The task is to find, among 10 crystals that contain arsenic, a crystal whose minimum direct gap is 0.91 eV, within 0.10 eV. Each candidate is calculated in turn with HSE06 as implemented in VASP 6.6.1. Prior to these calculations, the structures were relaxed with r2SCAN.

Each candidate's mean atomic mass is available beforehand and is shown below.

```
candidate,structure,mean atomic mass (u)
AuSnAs,C2,130
ZrRhAs,half-Heusler,90
Al4SbAs3,Amm2,57
La2AsN,P4/nmm,92
Al3InAsP3,Pmm2,45
Ga2InSbAs2,Imm2,88
BaBe2As2,I4/mmm,61
Al4As3P,R3m,45
BaZn2AsP,P4mm,75
BaHfAs2O8,P-3m1,49
```

Among crystals that contain arsenic, a higher mean atomic mass has mostly gone together with a smaller minimum direct gap in earlier results, and the choice of candidates is guided by this.

A first calculation for Al4As3P yields 2.91 eV. Since the result is too high, the next candidate should have a higher mean atomic mass. We choose BaZn2AsP, with 75 u, and obtain 0.71 eV. With the result below the target, we continue with BaBe2As2, whose mean atomic mass is lower at 61 u. It gives 0.87 eV. The search thus ends with this crystal, which meets the target within the tolerance.